This search aims to identify, among 15 crystals of three elements, one whose minimum direct gap equals 1.16 eV within 0.10 eV. The minimum direct gap of each candidate is computed individually with PBEsol+D3(BJ) in GPAW. The underlying structures are those obtained from an earlier relaxation with r2SCAN.

The mean atomic mass is already known for each candidate and is listed in the following table.

| candidate | mean atomic mass (u) |
|---|---|
| GaSb3N4 (P3m1) | 61.38 |
| NaNO2 (Imm2) | 17.25 |
| LiHS (Pmc2_1) | 13.34 |
| Al4GaSb5 (I-4) | 78.65 |
| ZnCd3Se4 (Pm) | 89.81 |
| Cs2SnAs2 (Ibam) | 106.87 |
| ZnCd2Te3 (Imm2) | 112.17 |
| KAu3S2 (C2/m) | 115.69 |
| Zn5HgTe6 (P3m1) | 107.76 |
| SrMg2As2 (P-3m1) | 57.21 |
| ZnGe2O3 (C2/m) | 43.11 |
| Be2TeSe (I-42d) | 56.15 |
| LiAlTe2 (P3m1) | 72.28 |
| MgZnO2 (Pna2_1) | 30.42 |
| AlAgS2 (P-4m2) | 49.74 |

Earlier results for crystals of three elements show that those with a higher mean atomic mass mostly have a smaller minimum direct gap. This guides the choice of candidates.

The first crystal taken up is SrMg2As2, and its minimum direct gap is found to be 1.48 eV. This is above the target, so a crystal with a higher mean atomic mass is taken next. The choice is LiAlTe2, whose mean atomic mass is 72.28 u, and it gives 1.29 eV. A linear estimate through the last two points indicates a mean atomic mass of about 82.59 u for the target. The remaining candidate nearest to this is Al4GaSb5, at 78.65 u, which gives 1.11 eV. With this result inside the tolerance, the search identifies this crystal as the one sought.